Search over share of Al replaced by Sn for a set lattice parameter b of Ta3Al5 (Pmmm)

The lattice parameter b of Ta3Al5 (Pmmm) should come to 4.079 Å (tolerance 0.007 Å). The share of Al replaced by Sn is varied, and each setting is calculated with PBE in CP2K 2026.2. The available settings are 0, 5, 10 and 20 %, and no others can be run.

First run at 10 %: 4.135 Å. Since the value is too high and the trend is unknown, a test run follows at 5 %: 4.102 Å. Drawing a straight line through the two latest results points to roughly 1.5 %. At 0 %, the nearest setting, the value is 4.076 Å. Target reached, and the search ends after three runs.